The task is to find the biaxial strain in the (0001) plane that puts the density of AlGa (R-3m) at 4.89 g/cm³, with a tolerance of 0.01 g/cm³. We calculate with PET-OMAD-S, using UPET. The available settings are -3, -2, -1 and 0 %. There are no runs at any other setting.

First run, at 0 %: 4.82 g/cm³.

We know that stretching a crystal usually lowers its density. With the current value too low, that points to -2 %, and the run there gives 4.89 g/cm³. That is within the tolerance, so the search stops here.